Using PBEsol in the unnamed plane-wave code, we search for the share of Ru replaced by Os at which the Young's modulus of RuP2 (Pnnm) lies within 2 GPa of 387 GPa. Runs are available only at 0, 25, 50, 75 and 100 %, and no intermediate settings may be used.

At 25 %, the starting point, the result is 368 GPa. Because the value is too low and one point fixes no direction, we take a second point at 75 %, where we find 387 GPa. This falls within the tolerance, and with it the search ends after two runs in all.